Goal: among 8 point defects in crystals that contain mercury, find one whose change in volume per atom is -1.0 % within 0.1 %. Calculations use PBEsol in VASP 6.6.1, one crystal at a time.

Earlier calculations provide the following values of distance to the site's neighbours for the candidates.

<table>
<tr><th>candidate</th><th>crystal structure</th><th>defect</th><th>mean distance to neighbours (Å)</th></tr>
<tr><td>HgZnTe2</td><td>P3m1</td><td>Sb-doped, cell of 36 atoms</td><td>2.6143</td></tr>
<tr><td>ZnCd2HgSe3S</td><td>Pm</td><td>Sb-doped, cell of 32 atoms</td><td>2.6855</td></tr>
<tr><td>Cd3Hg3SeS5</td><td>P3m1</td><td>Al-doped, cell of 36 atoms</td><td>2.3026</td></tr>
<tr><td>In2Hg5Te8</td><td>I-4m2</td><td>Ga-doped, cell of 30 atoms</td><td>2.6694</td></tr>
<tr><td>CdHgSeS</td><td>R3m</td><td>Bi-doped, cell of 28 atoms</td><td>2.7913</td></tr>
<tr><td>CdHgTeS</td><td>P3m1</td><td>Cl-doped, cell of 32 atoms</td><td>2.9015</td></tr>
<tr><td>Zn3Hg3SeS5</td><td>P3m1</td><td>B-doped, cell of 36 atoms</td><td>1.9912</td></tr>
<tr><td>Hg2TeS</td><td>P3m1</td><td>Ga-doped, cell of 36 atoms</td><td>2.5444</td></tr>
</table>

Earlier results show a trend for point defects in crystals that contain mercury. A larger distance to the site's neighbours usually comes with a larger change in volume per atom. We choose candidates with this in mind.

We start with Ga-doped In2Hg5Te8, which gives -0.3 %. Since the result is too high, the next candidate has a smaller distance to the site's neighbours: Ga-doped Hg2TeS, at 2.5444 Å, giving -0.5 %. A line through the last two points suggests a distance to the site's neighbours of roughly 2.2319 Å. Among those left, Al-doped Cd3Hg3SeS5 is closest at 2.3026 Å and gives -0.8 %. Above target. B-doped Zn3Hg3SeS5 has a smaller distance to the site's neighbours, 1.9912 Å, and gives -1.5 %. The search ends without a match. The results so far and the search rule point to a distance to the site's neighbours between 1.9912 Å and 2.3026 Å. No untried candidate lies in that range. The closest result was for Al-doped Cd3Hg3SeS5, at -0.8 %.